# Setting the uniaxial stress of BaSrTi2O6 (P4/mmm) through the strain along [001] under uniaxial stress

The target is a uniaxial stress of 2.4 GPa for BaSrTi2O6 (P4/mmm), with a tolerance of 0.2 GPa. The strain along [001] under uniaxial stress is varied between runs, each calculated with PBE in the unnamed plane-wave code. At settings other than -1, -0.5, +0.5 and +1 %, no runs could be done.

A first run is made at +0.5 %. It gives 1.2 GPa.

It is known that more stretching needs more tensile stress. With the current value too low, the search therefore moves to +1 %, where the result is 2.3 GPa.

Since this value satisfies the tolerance, the search terminates after two runs.